# Pressure as a route to a target lattice parameter c in IrMoSiGe (Pmm2)

The pressure is varied until the lattice parameter c of IrMoSiGe (Pmm2) comes to 12.938 Å, within 0.008 Å. The runs use PBE in VASP. Only 0, 3, 6 and 9 GPa are possible as settings for the runs.

The search starts at 0 GPa. The result is 13.001 Å. So far the result is too high. It is known that pressure usually shortens the lattice parameters. This points to 3 GPa as the next setting, which gives 12.939 Å. This result is close enough to the target, so no further run is needed.